**Searching crystals of two elements for a wanted minimum direct gap**

Using PBEsol+D3(BJ) in GPAW, we calculate the minimum direct gap of 12 crystals of two elements, one at a time, until we find one at 1.57 eV within 0.10 eV. For the geometry, we relied on structures that had already been relaxed with PBE. For every candidate, the mean atomic mass is known in advance and listed below.

| candidate | mean atomic mass (u) |
|---|---|
| AlH3 (R-3c) | 8 |
| SiO2 (P4_12_12) | 20 |
| BaO2 (I4/mmm) | 56 |
| GaP (zinc blende) | 50 |
| ZnS (wurtzite) | 49 |
| ZnSe (zinc blende) | 72 |
| In2S3 (R-3c) | 65 |
| AlN (wurtzite) | 20 |
| Te5Se (P2) | 119 |
| ZnTe (wurtzite) | 96 |
| SiC (P6_3mc) | 20 |
| Ga2S3 (R-3c) | 47 |

For crystals of two elements, earlier results point to an opposite trend: a higher mean atomic mass mostly means a smaller minimum direct gap. That trend guides our choice.

The search opens with ZnS, whose calculated minimum direct gap is 1.93 eV. The result is above the target. We therefore move to a higher mean atomic mass and try GaP (50 u), which gives 1.57 eV. That makes this crystal the one we wanted, and the search is done.